The question considered here is which pressure gives Y3NbO7 (Cmmm) a lattice parameter c of 3.7668 Å, to within 0.0030 Å. It is answered with PBE calculations carried out in VASP. The set of settings at which calculations were possible is limited to 0, 5, 10 and 20 GPa.

At 0 GPa, the initial run yields 3.8214 Å. The value obtained so far is too high. Since pressure usually shortens the lattice parameters, the next run uses 5 GPa, which gives 3.8064 Å. On a linear estimate from the last two points, the target should be reached at roughly 18.2 GPa. At 20 GPa, the nearest setting available, the calculation gives 3.7685 Å. The target is thus reached within the tolerance, and the search ends here.